**Screening crystals that contain calcium by band gap**

Among 9 crystals that contain calcium, we look for one with a band gap of 2.2 eV, to within 0.1 eV. Each candidate is calculated in turn with WC, using ABINIT. The crystal structures were relaxed beforehand with PBEsol.

The following table shows the mean atomic mass, which is known for every candidate.

| candidate | mean atomic mass (u) |
|---|---|
| CaSi2 (fluorite) | 32 |
| CaZn2P2 (P-3m1) | 47 |
| BaCaZrHfO6 (Pmmm) | 54 |
| Ca2PI (R-3m) | 60 |
| Ca2PCl (R-3m) | 37 |
| CaSi2 (CdI2 type) | 32 |
| Ca2PBr (R-3m) | 48 |
| CaSi2 (I4_1/amd) | 32 |
| CaSi2 (R-3m) | 32 |

We are guided by earlier results for crystals that contain calcium, in which those with a higher mean atomic mass mostly show a larger band gap. We start with CaSi2 (CdI2 type), which gives 0.0 eV. The result falls short of the target. Next comes BaCaZrHfO6, with a higher mean atomic mass of 54 u, and it gives 3.4 eV. The straight line through the two most recent results meets the target at a mean atomic mass near 46 u. So CaZn2P2 is next, at 47 u, and it gives 0.7 eV. Treating the last two results as lying on a straight line, we expect the target near a mean atomic mass of 51 u. We take Ca2PBr, whose mean atomic mass of 48 u is closest, and get 1.4 eV. Here the search comes to an end, and without a result. What the computations and the guiding rule tell us is that the mean atomic mass of the wanted crystal lies between 48 u and 54 u. None of the candidates still untried sits in that range. For reference, the closest we got was 1.4 eV, for Ca2PBr, across four runs in total.